This entry seeks a crystal with an electronic permittivity of 7.568, within 0.200, among 9 crystals that contain rubidium. Each candidate is calculated in turn with PBEsol, using VASP 6.6.1.

Earlier calculations give the minimum direct gap of every candidate, as set out in the following table.

| candidate | structure | minimum direct gap (eV) |
|---|---|---|
| RbClO4 | P4_2/nmc | 5.56 |
| CsRbIBr | P4/mmm | 3.82 |
| RbInTe2 | I4/mcm | 1.30 |
| RbYS2 | R-3m | 2.83 |
| RbBiSe2 | R-3m | 1.43 |
| RbLiTa2O6 | P4/mmm | 2.15 |
| Rb2Ca2BrCl5 | Cmmm | 4.64 |
| RbScO2 | R-3m | 3.60 |
| Cs3RbF4 | Im-3m | 6.05 |

Within crystals that contain rubidium, earlier work shows that a lower electronic permittivity is mostly found together with a larger minimum direct gap, and candidates are chosen accordingly.

1. Starting with CsRbIBr, one obtains 2.726.
2. With the result below the target, RbInTe2 follows, having a minimum direct gap of 1.30 eV, which is smaller. Its result is 7.518.

The result falls within the tolerance of the target, so this is the crystal being sought.